We searched 13 crystals that contain chlorine for one with a density of 3.66 g/cm³ (within 0.10 g/cm³). Candidates were calculated one after another with PBE in the unnamed code. We used the known mean atomic mass of the candidates, listed here.

| candidate | structure | mean atomic mass (u) |
|---|---|---|
| Bi2BrClO4 | P4/mmm | 74.66 |
| BaBCl3 | P6/mmm | 50.90 |
| AgCl | NiAs type | 71.66 |
| Na3Cl2 | P4/m | 27.97 |
| AgPdCl3 | P4mm | 64.13 |
| LaTlCl4 | P4/mmm | 80.85 |
| MgAuCl3 | cubic perovskite | 65.53 |
| CsCl | CsCl type | 84.18 |
| WH3Cl4 | P-6m2 | 41.08 |
| CaPtCl6 | R-3 | 55.98 |
| Sr2Cl | I4/mmm | 70.23 |
| AgCl | I-4m2 | 71.66 |
| CsGaCl | P4/nmm | 79.36 |

Earlier results had shown that, for crystals that contain chlorine, the mean atomic mass and density mostly rise together, a higher mean atomic mass going with a higher density. This informed the choice. For BaBCl3, the first candidate, the result was 1.90 g/cm³. The value was below the target. We moved to a higher mean atomic mass and took AgCl (NiAs type) (71.66 u), which gave 5.43 g/cm³. A linear estimate gave about 61.25 u for the mean atomic mass. The closest candidate left was AgPdCl3, with 64.13 u, and it came out at 4.10 g/cm³. This was too high, so a crystal with a lower mean atomic mass came next: CaPtCl6, whose mean atomic mass is 55.98 u. It gave 3.63 g/cm³. So this was the crystal in question, found after four runs.